Which of these 16 crystals of three elements has a band gap of 2.13 eV, within 0.20 eV? We'll check them one by one, using HSE06@PBE in GPAW 26.7.0. Structures first, then these numbers. The structures were relaxed with r2SCAN. For each candidate we already know the mean atomic mass. Here it is:

| candidate | structure | mean atomic mass (u) |
|---|---|---|
| Ga2AsP | Pmn2_1 | 61.34 |
| In2CdSe4 | I-4 | 93.99 |
| Ca2PBr | P-6m2 | 47.76 |
| CdSnO3 | Pnma | 55.82 |
| Al3InS6 | Cm | 38.81 |
| AlIn2P3 | Imm2 | 58.26 |
| Na6ZnSe4 | P6_3mc | 47.20 |
| K2SnCl6 | Fm-3m | 45.51 |
| MgSiO3 | Cm | 20.08 |
| ZrHfO4 | R-3m | 55.62 |
| GeC3O8 | C2 | 19.72 |
| RbBS3 | P2_1/c | 38.49 |
| Zr2Si3C5 | P3m1 | 32.68 |
| Ca3P2O8 | R-3m | 23.86 |
| LaAlO3 | R3m | 42.78 |
| Ga2InN3 | I-4m2 | 49.38 |

In crystals of three elements, earlier results link the two the other way round. A higher mean atomic mass mostly means a smaller band gap. We let that steer the choice. The first run is CdSnO3, and it gives 2.49 eV. Too high. So next we want a higher mean atomic mass. That's AlIn2P3, at 58.26 u. It gives 2.08 eV. That matches 2.13 eV. This is the one. It took two runs.